Goal: a lattice parameter a of 15.793 Å for Cd3HgTe4 (Cm), within 0.090 Å, by adjusting the share of Te replaced by S. All runs use PBEsol in VASP. Runs are possible at 0, 25, 50, 75 and 100 %, and at no settings outside this list.

Starting at 50 %, I get 16.118 Å. Since the result is too high and one point does not show the direction, I add a run at 0 %. It yields 17.024 Å. The straight line through the last two results crosses the target at about 68 %. At the nearest setting, 75 %, I get 15.748 Å. With that, the target is met and no further runs are needed.